Using PBEsol as run in SIESTA, calculations are performed for BaMoO4 (I4_1/a) at several values of the biaxial strain in the (001) plane until its minimum direct gap lies within 0.006 eV of 4.044 eV. Structural relaxation had been carried out with HSE06 before the properties were calculated. Only the settings -3, -1.5, 0, +1.5 and +3 % are available for the runs.

At −3 %, the first run gives a value of 4.173 eV. With the first run at an extreme setting and its value too high, all remaining choices lay on one side. Of these, −1.5 % was taken next. Its result was 4.127 eV.

A linear estimate from the last two points puts the target at roughly +1.2 %. The next run is therefore made at +1.5 %, the nearest available setting, and gives 4.064 eV. By a linear estimate from the two most recent runs, the target lies at about +2.5 %. The calculation at the nearest available setting, +3 %, gives 4.048 eV. The value now agrees with the target of 4.044 eV within the tolerance, and the search is complete after four runs.

All runs described in this section appear in the following table, listed in the sequence in which they were made.

```
strain (%)  minimum direct gap (eV)
−3                            4.173
−1.5                          4.127
1.5                           4.064
3                             4.048
```